The aim was to find the biaxial strain in the (0001) plane at which the volume per atom of MgCO3 (R-3c) reached 9.84 Å³ within 0.02 Å³. This was determined from PET-OMat-S calculations in UPET. The grid of settings comprised -1.5, -0.75, 0, +0.75 and +1.5 % only.

The first run, at 0 %, gave 9.65 Å³.

The result was too low. It is known that stretching a crystal usually gives it more volume. The search therefore moved to +1.5 %, and this run gave 9.84 Å³. The result met the target of 9.84 Å³ within the tolerance, so no further runs were made.